Tuning the mean nearest-neighbour distance of TaCo2Mo (Cmmm) by shear strain between [001] and [100]

This search concerned the shear strain between [001] and [100] needed for TaCo2Mo (Cmmm) to reach a mean nearest-neighbour distance of 2.6376 Å, within 0.0010 Å. The mean nearest-neighbour distance was calculated with PBE, using CP2K. Runs could be performed only at 0, +1.2, +2.4 and +3.6 %.

The search began at +1.2 %, which gave 2.6460 Å. The value lay above the target, but one run did not indicate the direction of change. A second run at +3.6 % gave 2.6294 Å.

A linear estimate from the last two runs put the target at about +2.4 %, so the next run was made at the nearest available setting, +2.4 %. It gave 2.6377 Å. The result lay within the tolerance of the target, so the search for 2.6376 Å was complete after three runs.